### Selecting a crystal with a target elastic constant C44 from crystals of space group R3m that contain antimony

We searched 16 crystals of space group R3m that contain antimony for a crystal whose elastic constant C44 equals 4.15 GPa to within 1.00 GPa, calculating one candidate at a time with PET-OMat-S in UPET.

Earlier calculations had given the mean nearest-neighbour distance of every candidate. These values are collected in the following table.

| candidate | mean nearest-neighbour distance (Å) |
|---|---|
| Co2Pt2SnSb | 2.628 |
| In2Au2SnSb | 2.913 |
| Ga5Sb4P | 2.593 |
| In4Sb2AsP | 2.713 |
| Mn2CoAuSb2 | 2.549 |
| LiSbTe2 | 2.831 |
| In5Sb4P | 2.782 |
| MnAlSbS | 2.452 |
| Al5Sb4P | 2.597 |
| GdYPt2Sb2 | 2.863 |
| Al2Ga3SbAs4 | 2.503 |
| Al6GaSb2As5 | 2.509 |
| Al4SbAsP2 | 2.437 |
| InAg2BiSb2 | 2.968 |
| In4SbAsP2 | 2.633 |
| Ga4In4Bi3SbAs4 | 2.605 |

Earlier results for crystals of space group R3m that contain antimony showed that those with a larger mean nearest-neighbour distance mostly had a lower elastic constant C44. This guided the choice of candidates.

For Ga4In4Bi3SbAs4, the first crystal calculated, the result was 20.27 GPa. The result was too high, so a crystal with a larger mean nearest-neighbour distance was chosen next: LiSbTe2, with a mean nearest-neighbour distance of 2.831 Å. It gave 7.00 GPa. According to a linear estimate, the target corresponded to a mean nearest-neighbour distance of about 2.880 Å. The next candidate was GdYPt2Sb2 (2.863 Å), which gave 45.72 GPa. For GdYPt2Sb2, the value moved away from the target in spite of the rule of thumb. Other factors besides the mean nearest-neighbour distance evidently played a role, and further candidates were calculated. As the last result was too high, the search moved to a larger mean nearest-neighbour distance and took InAg2BiSb2 (2.968 Å), giving 3.52 GPa. This matched the target of 4.15 GPa within the tolerance, so this crystal was the one being looked for.